## ZrTi3O8 (P-4m2): finding the biaxial strain in the (001) plane that gives a chosen in-plane stress

At what biaxial strain in the (001) plane does the in-plane stress of ZrTi3O8 (P-4m2) reach −4.45 GPa, within 0.80 GPa? Calculations with rigid-ion Morse in LAMMPS answer this question. Only the settings -2.4, -1.2, +1.2 and +2.4 % can be computed.

At −2.4 %, the calculation yields −8.58 GPa. The value so far is too low. It is known that more stretching needs more tensile stress. The next setting is therefore −1.2 %, on the side this points to. It gives −4.24 GPa. The tolerance is satisfied. The search therefore ends.